# Adjusting the strain along [0001] under uniaxial stress to reach a set transverse strain in Si3Sn (R3m)

Using SCAN in VASP 6.6.1, we determined the strain along [0001] under uniaxial stress required for the transverse strain of Si3Sn (R3m) to equal −0.26 % within 0.06 %. Runs are available at -3, -1.5, +1.5 and +3 % and at no other settings.

The first run was performed at −3 % and gave 0.60 %. It is known that a crystal that is stretched in one direction usually shrinks across it. With the current value too high, the search moved to −1.5 %, where the result was 0.29 %. The last two results, joined by a straight line, point to about +1.2 %. A calculation at the nearest available setting, +1.5 %, gave −0.26 %. With this value inside the tolerance, the search was concluded.